The question for La2Co3 (Cmce) is which strain along [100] under uniaxial stress gives a maximum atomic spin moment of 0.82 μB within 0.01 μB. Runs with PBE in VASP 6.6.1 settle it. The available runs cover 0, +1, +2 and +3 % and no other settings.

The first run, at 0 %, gives 0.90 μB. Run one was made at the edge of the available settings. Its value was too high, which leaves settings on one side only. Setting +1 % comes next and gives 0.87 μB. Drawing a straight line through the last two points gives about +2.7 %. The nearest setting we can use, +3 %, yields 0.82 μB. With this, the target is met and the search is complete.